### Width of the top valence band of CdS (zinc blende) as a function of isotropic strain

Target: width of the top valence band of CdS (zinc blende) at 2.27 eV ± 0.02 eV. Variable: isotropic strain. Method r2SCAN, program unnamed. Runs are available only at -3, -2.5, -2, -1.5, -1, -0.5 and 0 %.

The first calculation, at 0 %, gives 2.16 eV. Result of the first run is below the target. That run already sat at the limit of the range, so the search can only move one way. -0.5 % gives 2.22 eV. From a linear fit to the last two runs, target near -0.92 %. Closest setting -1 % gives 2.27 eV. That meets the tolerance. No further runs needed.